## Searching over the biaxial strain in the (11-20) plane for a wanted density of ScTaC2 (P6_3/mmc)

For ScTaC2 (P6_3/mmc), we want to find the biaxial strain in the (11-20) plane at which the density comes to 8.880 g/cm³, within 0.010 g/cm³. We answer this with calculations using PBE in VASP 6.6.1. The settings available to us are limited to -1, -0.5, 0, +0.5 and +1 %, so the search has to stay within these values.

As a starting point we choose +0.5 %, and the calculation gives 8.751 g/cm³. Let us use what we know from physics. The current value is too low, and stretching a crystal usually lowers its density. That points us toward 0 %, and the calculation gives 8.812 g/cm³. A straight line through the last two runs reaches the target at about -0.56 %. The nearest setting available is -0.5 %, and it gives 8.874 g/cm³. Because this is within the tolerance, the search is finished after three runs.